Search for the thickness of a film with (001) faces at which Mg2ZnO3 (Immm) reaches a set minimum direct gap

Using VASP with PBE, I determine at which thickness of a film with (001) faces the minimum direct gap of Mg2ZnO3 (Immm) is 1.32 eV, to within 0.04 eV. My calculations are restricted to the settings 4.5, 9.1, 13.6 and 18.2 Å, so I cannot evaluate any value in between.

I begin with a run at 18.2 Å and obtain 1.46 eV. I began at the extreme setting of the range. That result was above the target, which leaves only the settings on one side. With 9.1 Å I get 1.31 eV. With this the target is met, and I close the search after two runs.